The task is to find the pressure at which the lattice parameter b of Al3Ga5As8 (Cm) reaches 3.983 Å, within 0.006 Å. We answer it with PBEsol calculations in GPAW 26.7.0. Calculations are available only at 0, 2, 4 and 8 GPa, so the answer has to be chosen from among these settings.

Starting at 0 GPa, the result is 4.015 Å.

The result up to now is too high. It is known that pressure usually shortens the lattice parameters, so the setting should be changed in that sense, and we therefore try 4 GPa, obtaining 3.948 Å.

A straight line through the last two runs reaches the target at about 1.9 GPa. The nearest available setting is 2 GPa, which gives 3.979 Å.

With this result inside the tolerance, the search is finished.